**Progress on adjusting share of Cl replaced by Br to bring the volume per atom of YTaCl8 (P2) to a target value**

For YTaCl8 (P2), the task is to tune the share of Cl replaced by Br until the volume per atom is 27.7 Å³, within 0.2 Å³. Each setting is calculated with PBE+D3(BJ) in GPAW. The calculations can be done at 0, 37.5, 50, 87.5 and 100 % and at no other settings.

A first run at 37.5 % yields 29.8 Å³. The value is above the target. With only one point we cannot yet see the direction, so the next run was at 50 %, giving 30.4 Å³. The value moved the wrong way, so the next setting is 0 %, on the other side, with a result of 27.6 Å³. That result falls inside the tolerance, and the search ends after three runs.